Aim of this experiment: find the biaxial strain in the (0001) plane that brings the mean nearest-neighbour distance of VSn2Se3S3 (P3m1) to 2.554 Å (tolerance 0.001 Å). Method: PBE+D3(BJ), as implemented in VASP. Each run must use one of the settings -3, -2, -1 and 0 %. Other settings are not available.

At 0 %, the first calculation gives 2.572 Å. Known from physics: stretching a crystal usually moves its atoms apart. With the current value too high, the search moves to -1 % and obtains 2.563 Å. The last two runs, joined by a straight line, point to roughly -2.0 %. At -2 %, the nearest setting available, the result is 2.554 Å. This lies within the tolerance around the target of 2.554 Å, so the search ends after three runs.